# Target net spin moment per atom in crystals that contain lanthanum

Task: find which of 13 crystals that contain lanthanum has a net spin moment per atom of 0.180 μB, within 0.030 μB. Net spin moment per atom calculated one candidate at a time with PBEsol in VASP 6.6.1. Density of states near the Fermi level for each candidate, from earlier calculations:

```
candidate   structure  DOS within 0.2 eV of the Fermi level (states/eV per atom)
LaSmCu2Rh2       Imm2                                                        1.9
Ba2LaIrO6         R-3                                                        0.4
LaVN2          P4/mmm                                                        1.0
La2FeSnS6       Fm-3m                                                        0.6
La2TiCoO6      P4/mmm                                                        0.2
La2MnFeO6         R-3                                                        0.3
LaCrAsO        P4/nmm                                                        0.4
LaFeGe          P-62m                                                        0.9
LaTiAl2O6      P4/mmm                                                        0.2
LaNdB4C4         P4/m                                                        0.7
La2YTiO6         P3m1                                                        0.2
LaFe2BiO6      P4/mmm                                                        0.5
La2TiFeO6      P4/mmm                                                        0.4
```

Earlier results for crystals that contain lanthanum show that a higher density of states near the Fermi level mostly goes with a larger net spin moment per atom. This guides the choice of candidates here.

La2MnFeO6 first. Result 0.100 μB.

This is too low, so the next candidate has a higher density of states near the Fermi level: Ba2LaIrO6, with 0.4 states/eV per atom. It gives 0.200 μB.

Result for Ba2LaIrO6: 0.200 μB. Within tolerance. Search ends.